The aim of this search is to find which of 13 crystals that contain hafnium has a formation energy of -1.71 eV/atom, within 0.10 eV/atom. The formation energy is calculated with PBE in VASP for one candidate at a time.

Earlier calculations give the mean nearest-neighbour distance for each candidate, as shown in the following table.

```json
[
  {"candidate": "HfGeO4", "structure": "Ima2", "mean nearest-neighbour distance (Å)": 1.81},
  {"candidate": "BaHfAl2O6", "structure": "R32", "mean nearest-neighbour distance (Å)": 2.01},
  {"candidate": "Hf3Ta5Si8", "structure": "Pm", "mean nearest-neighbour distance (Å)": 2.53},
  {"candidate": "ZrHf2Cr2N5", "structure": "I4/mmm", "mean nearest-neighbour distance (Å)": 2.09},
  {"candidate": "ZrHf2Nb", "structure": "Pmm2", "mean nearest-neighbour distance (Å)": 3.00},
  {"candidate": "Hf3Ti5N8", "structure": "P-4m2", "mean nearest-neighbour distance (Å)": 2.15},
  {"candidate": "Hf3TiO8", "structure": "I-42m", "mean nearest-neighbour distance (Å)": 1.98},
  {"candidate": "ZrHf2MoN4", "structure": "Pmm2", "mean nearest-neighbour distance (Å)": 2.21},
  {"candidate": "HfV2MoSe8", "structure": "Cmmm", "mean nearest-neighbour distance (Å)": 2.49},
  {"candidate": "ZrHfGe2O6", "structure": "Amm2", "mean nearest-neighbour distance (Å)": 1.96},
  {"candidate": "ZrHfCN", "structure": "P4/mmm", "mean nearest-neighbour distance (Å)": 2.31},
  {"candidate": "LiLaZrHfO6", "structure": "I-4", "mean nearest-neighbour distance (Å)": 2.17},
  {"candidate": "Zr3Hf3TiN7", "structure": "I4mm", "mean nearest-neighbour distance (Å)": 2.23}
]
```

Earlier results suggest a useful rule for crystals that contain hafnium: where the mean nearest-neighbour distance is larger, the formation energy is mostly higher as well. The search followed this rule in choosing candidates.

The first calculation is made for BaHfAl2O6 and gives -2.85 eV/atom.

This is too low, so a crystal with a larger mean nearest-neighbour distance is tried next: ZrHfCN, whose mean nearest-neighbour distance is 2.31 Å. It gives -1.41 eV/atom.

A linear estimate from the two most recent results places the target near a mean nearest-neighbour distance of 2.25 Å. Among the crystals left, Zr3Hf3TiN7, with 2.23 Å, is closest and yields -1.74 eV/atom.

This crystal therefore meets the target of -1.71 eV/atom, and no further candidates need to be examined.